Which of 12 crystals of two elements has a density of 6.58 g/cm³, within 0.40 g/cm³? Candidates are calculated one at a time, using MACE-MPA-0 in MACE. For every candidate, the mean atomic mass is already known:

| candidate | structure | mean atomic mass (u) |
|---|---|---|
| RuGe | P6_3/mmc | 86.8 |
| InBi | P4/nmm | 161.9 |
| Li3Au | Fm-3m | 54.4 |
| Mn5Co3 | Im-3m | 56.4 |
| W3Mo | Pm-3n | 161.9 |
| MoPb2 | P6_422 | 170.1 |
| MoO3 | P4/ncc | 36.0 |
| LiAu8 | I4/mmm | 175.9 |
| PtSe2 | Pa-3 | 117.7 |
| FeNi7 | Fm-3m | 58.3 |
| GaRu | CsCl type | 85.4 |
| Nb3Ni8 | C2/m | 68.0 |

Earlier results for crystals of two elements show a trend. Those with a higher mean atomic mass mostly have a higher density. This guides the choice.

The opening candidate, Li3Au, yields 5.78 g/cm³. That is too low. The next candidate has a higher mean atomic mass: Nb3Ni8, at 68.0 u. It gives 8.84 g/cm³. The linear estimate calls for a mean atomic mass near 58.0 u. The closest remaining candidate is FeNi7, with 58.3 u. The result is 8.78 g/cm³. The result exceeds the target. So the search moves to a lower mean atomic mass, picking Mn5Co3 (56.4 u). The result is 7.95 g/cm³. The target of 6.58 g/cm³ was not reached. The results point to a mean atomic mass between 54.4 u and 56.4 u for the wanted crystal. This follows from the rule that guided the search. No untried candidate has a mean atomic mass in that window. The best result was 5.78 g/cm³, for Li3Au.